The question was at which thickness of a film with (111) faces Rh (fcc) would have a density of states near the Fermi level of 1.533 states/eV per atom, to within 0.009 states/eV per atom. Calculations with r2SCAN in GPAW 26.7.0 were used to answer it. For the geometry, structures that had previously been relaxed with PBEsol were used. Calculations could be done only for the settings 4.4, 6.5, 8.7 and 10.9 Å, and no values between or beyond these were available.

I started at 8.7 Å, which gave 1.505 states/eV per atom. The value was below the target. Since one run could not show the direction, a second run was made at 10.9 Å, which gave 1.473 states/eV per atom. The last step had gone the wrong way, so the next run was made at 4.4 Å, on the other side. It gave 1.709 states/eV per atom. Because the target lay between the values at 4.4 Å and 8.7 Å, the next run was placed at 6.5 Å, in between, and it gave 1.527 states/eV per atom. The result was within the tolerance, and the search ended here after four runs.